Calculations with LDA in SIESTA 5.4.2 determine the biaxial strain in the (001) plane at which the density of InP (zinc blende) comes to 4.86 g/cm³, within 0.01 g/cm³. The choice of setting is restricted to -2, -1, 0, +1 and +2 %.

A first run at 0 % yields 4.82 g/cm³. With the value too low and given that stretching a crystal usually lowers its density, the next run uses -2 %. It gives 4.91 g/cm³.

A linear estimate from the last two runs puts the target near -0.9 %. The closest setting available is -1 %, which gives 4.86 g/cm³. The result is within the tolerance, so the search stops here, after three runs.